I want to find, among 11 crystals of space group C2 that contain phosphorus, one with a minimum direct gap of 1.03 eV within 0.08 eV. Each candidate is calculated separately with HSE06@PBE in GPAW. The structures used here had already been relaxed with r2SCAN.

Known in advance is the mean atomic mass of each candidate, as follows.

```
candidate   mean atomic mass (u)
In5As2P3                      82
Al8Sb4As3P                    60
KInP2S7                       40
Ga5As2P3                      59
B5As2P3                       30
AlGa2P3                       43
Ga2In3P5                      64
Ga6Sb2AsP3                    69
Al5As2P3                      38
Ga3AsP2O12                    30
Zn2Ge2AsP3                    55
```

I choose using a trend from earlier results for crystals of space group C2 that contain phosphorus: where the mean atomic mass is higher, the minimum direct gap is mostly smaller.

1. I start with AlGa2P3, whose minimum direct gap comes out as 2.31 eV.
2. Too high. I move to a higher mean atomic mass and choose Ga5As2P3 (59 u), which gives 2.09 eV.
3. The result is above the target. Next I try Ga6Sb2AsP3, whose mean atomic mass is higher (69 u), and obtain 1.06 eV.

This crystal is the answer, and I need no further candidates.